Finding the shear strain between [110] and [001] that gives AlAs (zinc blende) the wanted minimum direct gap

We searched for the shear strain between [110] and [001] that brings the minimum direct gap of AlAs (zinc blende) to 1.52 eV within 0.02 eV, calculating each setting with LDA (VWN) in FLEUR MaX-R8.1. The geometries used here come from earlier relaxations with PBEsol. The available runs are restricted to 0, +2.25, +4.5 and +6.75 %, and intermediate settings were not computed.

Starting at 0 %, we obtain 1.76 eV. With the first run at an extreme setting giving too high a value, there was only one way to go, and +2.25 % was run next, giving 1.65 eV. A straight line through the last two runs reaches the target at about +4.9 %. The nearest available setting is +4.5 %, which gives 1.52 eV. The target, 1.52 eV, is thus reached within the tolerance after three runs, and the search ends.